### Which of the crystals that contain vanadium has the wanted elastic constant C44

This page tracks a search among 10 crystals that contain vanadium. The goal is an elastic constant C44 of 76 GPa, give or take 6 GPa. Candidates are calculated one by one with PBEsol in the unnamed code.

We already have formation energies for all candidates from earlier calculations. They are listed below.

\begin{tabular}{lr}
\hline
candidate & formation energy (eV/atom) \\
\hline
VMo2SiC4 (P3m1) & 0.28 \\
Hf2VCN2 (P3m1) & -1.37 \\
Zr2VCN2 (P3m1) & -1.36 \\
V2InN (P6\_3/mmc) & -0.73 \\
Ti2VCN2 (P3m1) & -1.42 \\
TaVC2 (P-3m1) & -0.25 \\
Ti2VPt (Heusler) & -0.53 \\
TaVMoC2 (R3m) & -0.44 \\
V7Co (I4/mmm) & -0.10 \\
V2Co (I4/mcm) & -0.11 \\
\hline
\end{tabular}

Earlier results for crystals that contain vanadium show a trend. Those with a higher formation energy mostly have a lower elastic constant C44. We use this to guide the choice. Candidate 1 is Ti2VCN2. It gives 229 GPa. This is too high. So we pick a crystal with a higher formation energy: V7Co, at −0.10 eV/atom. It gives 54 GPa. A straight line through the last two points hits the target near a formation energy of −0.27 eV/atom. The best remaining match is TaVC2, at −0.25 eV/atom. Its result is 172 GPa. The last two results suggest, by a straight line, a formation energy of about −0.13 eV/atom. Among those left, V2Co is nearest with −0.11 eV/atom. It yields 74 GPa. This crystal meets the target of 76 GPa within the tolerance. We stop here, after four runs.